Screening crystals of space group Fd-3m for a target density of states near the Fermi level

The question is which of 12 crystals of space group Fd-3m reaches a density of states near the Fermi level of 0.39 states/eV per atom, within 0.01 states/eV per atom. Each candidate is calculated in turn, with r2SCAN in GPAW. The volume per atom of every candidate is known from earlier calculations:

\begin{tabular}{lr}
\hline
candidate & volume per atom (Å³) \\
\hline
LiZn & 14.2 \\
ZnCd & 18.4 \\
LiSi & 15.1 \\
LiPb & 25.3 \\
LiGa & 14.9 \\
ZnAg & 15.8 \\
LiAl & 16.1 \\
LiCd & 18.5 \\
MgAl & 18.9 \\
ZnCu & 12.6 \\
MgZn & 17.2 \\
ZnAu & 16.1 \\
\hline
\end{tabular}

Guide for the search: in earlier results for crystals of space group Fd-3m, the density of states near the Fermi level is mostly higher where the volume per atom is larger.

The search starts with LiAl. Result: 0.14 states/eV per atom. Too low. So the next candidate has a larger volume per atom. This is LiPb, at 25.3 Å³. Result: 0.39 states/eV per atom. It matches 0.39 states/eV per atom within the tolerance. The search ends with this crystal.